## Screening crystals of space group Cm that contain phosphorus for a target band gap

Sought is the one among 14 crystals of space group Cm that contain phosphorus whose band gap equals 2.468 eV within 0.100 eV. Each candidate is calculated in turn with mBJ using VASP 6.6.1. Geometries come from an earlier relaxation with r2SCAN. For each candidate, the table gives the known mean atomic mass.

| candidate | mean atomic mass (u) |
|---|---|
| Al3SbAsP | 51.43 |
| B3SbAsP | 43.35 |
| Al12SbAs2P9 | 36.42 |
| Al3GaPN3 | 27.96 |
| In6SbAsP4 | 84.12 |
| Ga3SbAsP | 72.80 |
| Ta2AsP | 116.95 |
| AlIn3SbAsP2 | 78.76 |
| GaIn5As3P3 | 80.13 |
| Nb2AsP | 72.93 |
| KPH2SeO3 | 24.88 |
| Al4Ga2AsP5 | 39.76 |
| TaNbAsP | 94.94 |
| Al2In4AsPN4 | 56.26 |

In earlier results for crystals of space group Cm that contain phosphorus, those with a higher mean atomic mass were mostly the ones with a smaller band gap. This is used to pick the next candidate.

1. Starting with Nb2AsP, the calculation gives 0.000 eV.
2. For Al3GaPN3, chosen for its lower mean atomic mass of 27.96 u after a result that was too low, the calculation gives 1.237 eV.
3. With the value below the target, KPH2SeO3 is tried next for its lower mean atomic mass of 24.88 u. The result is 5.938 eV.

In total, three runs were made. The results of those runs and the rule used to choose candidates suggest that the wanted crystal should have a mean atomic mass from 24.88 u to 27.96 u. No candidate left untried lies in that range. The closest result was 1.237 eV, for Al3GaPN3.